Among 10 crystals of three elements, we seek one whose band gap is 0.422 eV, to within 0.060 eV. Each candidate is calculated in turn with GAM, using VASP. The mean nearest-neighbour distance of each candidate is known from earlier calculations and is listed in the following table.

\begin{tabular}{lrr}
\hline
candidate & structure & mean nearest-neighbour distance (Å) \\
\hline
Nb2CuRu & Cmmm & 2.7656 \\
La2NiO4 & I4/mmm & 2.1555 \\
SnPbO3 & I4/mcm & 2.2152 \\
WMoN & Imma & 2.1062 \\
Al2NiRh & Heusler & 2.5610 \\
Zr6NiSn2 & P-62m & 2.8563 \\
SrPtAs & P6\_3/mmc & 2.8047 \\
Mg3AsN & Pm-3m & 2.3110 \\
Al5Sb3P2 & R3m & 2.5043 \\
YCuO2 & R-3m & 1.9786 \\
\hline
\end{tabular}

The choice is guided by a tendency seen in earlier results for crystals of three elements: a larger mean nearest-neighbour distance mostly goes with a smaller band gap. The search starts at Al5Sb3P2, whose calculated band gap is 0.345 eV. The result falls short of the target. We therefore turn to Mg3AsN, whose mean nearest-neighbour distance is smaller at 2.3110 Å, and obtain 0.382 eV. This crystal is therefore the one sought, and the search ends here.